The task is to find the biaxial strain in the (001) plane that brings the volume per atom of Ta3VSe10 (Cm) to 28.65 Å³, within 0.04 Å³, using PBEsol in VASP. The runs available to us cover -1, 0, +1 and +2 %, and nothing in between.

First we try 0 %, which gives 28.12 Å³. So far the result is too low. We know that stretching a crystal usually gives it more volume. That points us to +1 %, which comes out at 28.38 Å³. A straight line through the last two runs hits the target at about +2.0 %. The nearest available setting is +2 %, and there we get 28.67 Å³. Here the result is inside the tolerance, and the search is done after three runs.